**The minimum direct gap of InSe (R3m) as a function of strain along [1-100] under uniaxial stress: locating a target value**

At what strain along [1-100] under uniaxial stress does the minimum direct gap of InSe (R3m) reach 1.413 eV, to within 0.009 eV? We answer this with HSE06+D3 calculations in VASP. Since calculations could be done at -3, -2, -1 and 0 % only, the question must be answered among these values.

A first calculation at 0 % yields 1.232 eV. Too low at the outermost setting: the remaining candidates all lie on one side. Moving to -2 %, we obtain 1.359 eV.

A straight line through the last two runs reaches the target at about -2.9 %. The nearest available setting is -3 %, which gives 1.417 eV. Since this is within the tolerance of the target value, the search is complete after three runs.